We want to know the strain along [0001] under uniaxial stress for which the transverse strain of CdPbTeSe (R3m) comes to 0.3 % within 0.1 %. Calculations with AM05, carried out in VASP 6.6.1, will tell us. For this task, the runs have been set up at -1.6, -0.8, +0.8 and +1.6 % and at no other settings.

A first run at +0.8 % gives a value of -0.3 %. Since the value is too low and a crystal that is stretched in one direction usually shrinks across it, there is no need to test settings on the other side. The next run, at -1.6 %, produces 0.6 %. A straight line through the last two runs reaches the target at about -0.80 %. The nearest available setting is -0.8 %, and it gives 0.3 %. This result is within the tolerance, which completes the search.

For reference, all of these runs are collected in the following table in the order they were made.

```
strain (%)  transverse strain (%)
0.8                          -0.3
-1.6                          0.6
-0.8                          0.3
```